**Matching a target longitudinal speed of sound within a set of crystals of three elements**

The question here is which of 12 crystals of three elements has a longitudinal speed of sound of 5.602 km/s to within 0.080 km/s. We calculate the longitudinal speed of sound candidate by candidate with Stillinger-Weber, using LAMMPS 22 Jul 2025.

For guidance we list the known mean atomic mass of each candidate:

```
candidate,structure,mean atomic mass (u)
Zn3Cd2Te5,R3m,105.9
Zn4Te3Se,P3m1,90.4
Hg5SeS4,R3m,121.0
ZnHgSe2,R3m,106.0
Zn5Se4S,I-4m2,67.5
Hg5Te4Se,Imm2,159.2
ZnHg2Te3,I-4m2,141.6
Cd3Te2Se,Imm2,111.9
Zn2HgTe3,I-4m2,119.0
Zn6TeS5,P31m,56.7
Hg7Se3S4,R3m,126.4
Zn3CdS4,P-43m,54.6
```

Earlier work on crystals of three elements shows that their mean atomic mass and longitudinal speed of sound mostly move in opposite directions: a higher mean atomic mass tends to mean a lower longitudinal speed of sound. This informs our choice.

1. The search starts with Zn3Cd2Te5, which gives 3.648 km/s.
2. To bring the result up, we pick a crystal with a lower mean atomic mass, namely Zn3CdS4 (54.6 u), and obtain 5.561 km/s.

This is within the tolerance of the target value, so this crystal is the one we were looking for, found after two runs.